Suppose we need a crystal with a volume per atom of 15.724 Å³, within 0.200 Å³, and we have 12 crystals that contain tungsten to choose from. The volume per atom is calculated with PBEsol in the unnamed code, one candidate at a time. For each candidate the mean atomic mass is known in advance, as the following table shows.

```
candidate         mean atomic mass (u)
CoWMo2Si8 (Immm)                  54.9
HfAl2W3C2 (P3m1)                 101.0
VWB4 (Pmmm)                       46.3
Pd2W (I4/mmm)                    132.2
WMo (Cmme)                       139.9
CrWMoTeO12 (P4)                   40.7
RuW (R-3m)                       142.5
CuIr2W (P4/mmm)                  158.0
NbW8 (I4/mmm)                    173.7
CrW3Mo2N6 (R3)                    73.3
NbV2WO8 (Imm2)                    42.2
TiWGe (P-62m)                    101.4
```

To choose among the candidates, we rely on earlier results for crystals that contain tungsten. In those, a higher mean atomic mass has mostly been accompanied by a larger volume per atom.

The first candidate is WMo, and the calculation gives a volume per atom of 15.516 Å³. That falls short of the target, so we move to a higher mean atomic mass and calculate RuW (142.5 u). The result is 14.604 Å³. Contrary to the rule, RuW takes us further from the target. Clearly the mean atomic mass alone does not decide the outcome, so we carry on. To bring the value up toward the target, we pick a crystal with a higher mean atomic mass, namely CuIr2W with 158.0 u. It yields 13.817 Å³. For CuIr2W the rule of thumb fails, since the value moved away from the target. We keep in mind that the mean atomic mass is not all that counts and continue. To bring the value up toward the target, we pick a crystal with a higher mean atomic mass, namely NbW8 with 173.7 u. It yields 15.860 Å³. Since this result falls within the tolerance, we have found the crystal that matches 15.724 Å³, after four runs.